A search was made for the biaxial strain in the (010) plane at which the minimum direct gap of Sn4Se5S3 (Cm) equals 0.781 eV to within 0.004 eV, using r2SCAN as implemented in VASP 6.6.1. Only the settings -2, -1, 0, +1 and +2 % can be examined, as the runs are restricted to these values.

At -1 %, the initial run yields 0.771 eV. The value is too low, but the direction of the required change is not yet known. A calculation at 0 % gives 0.721 eV. A step in the opposite direction, to -2 %, yields 0.781 eV. This lies within the tolerance, and the search ended there.

The runs described above are listed in the following table in the order in which they were carried out.

```
strain (%)  minimum direct gap (eV)
-1                            0.771
0                             0.721
-2                            0.781
```